Strain along [0001] under uniaxial stress needed for a chosen density in Ga2O3 (R-3c)

Target: a density of 6.203 g/cm³ for Ga2O3 (R-3c), within 0.006 g/cm³. Setting: strain along [0001] under uniaxial stress. Method: PBE in VASP. The available settings are limited to -1.2, 0, +1.2 and +2.4 %.

We start at 0 %, which gives 6.159 g/cm³. So far the result is too low, and stretching a crystal usually lowers its density. That points to -1.2 %, and the run there gives 6.201 g/cm³. Close enough to 6.203 g/cm³, so no further runs are needed.